Which of 16 crystals that contain hafnium has a density of states near the Fermi level of 0.737 states/eV per atom, within 0.040 states/eV per atom? To answer this, the density of states near the Fermi level of one candidate after another is calculated with PBEsol in GPAW. For each candidate, the mean nearest-neighbour distance has been computed before. The following table lists these values.

| candidate | structure | mean nearest-neighbour distance (Å) |
|---|---|---|
| HfVSi2 | Pmmm | 2.625 |
| HfVO4 | I-4m2 | 1.955 |
| Hf4ZnAu | C2/m | 2.904 |
| HfCoSb | half-Heusler | 2.681 |
| HfGeSnC | P3m1 | 2.251 |
| HfMoB4 | Pmmm | 1.980 |
| HfTaSiC | R3m | 2.333 |
| Hf3Nb3Si2 | R32 | 2.662 |
| HfTa | R-3m | 3.033 |
| HfNbN2 | Pmmn | 2.210 |
| HfWO4 | I-4m2 | 2.014 |
| HfCo2Si2 | I4/mmm | 2.349 |
| HfTa3 | Cmmm | 2.823 |
| HfNbCN | P4/mmm | 2.232 |
| Hf2NbO6 | P-3m1 | 2.160 |
| HfGeN2 | P4/mmm | 2.254 |

Earlier results for crystals that contain hafnium show that those with a larger mean nearest-neighbour distance mostly have a higher density of states near the Fermi level. This trend guides the choice of the next candidate.

1. The first candidate is HfTaSiC, and its density of states near the Fermi level comes out as 0.571 states/eV per atom.
2. Since the last result is too low, HfCo2Si2 is chosen next for its larger mean nearest-neighbour distance of 2.349 Å. The calculation gives 0.504 states/eV per atom.
3. The result for HfCo2Si2 went in the opposite direction to what the rule of thumb suggests, so the mean nearest-neighbour distance is not the whole story. We go on with the search. To raise the value toward the target, we move to a larger mean nearest-neighbour distance with Hf3Nb3Si2, whose mean nearest-neighbour distance is 2.662 Å. Its result is 1.223 states/eV per atom.
4. To bring the value down toward the target, we move to a smaller mean nearest-neighbour distance with HfVSi2, whose mean nearest-neighbour distance is 2.625 Å. Its result is 0.725 states/eV per atom.

That value is close enough to the target of 0.737 states/eV per atom, so this crystal is the one sought.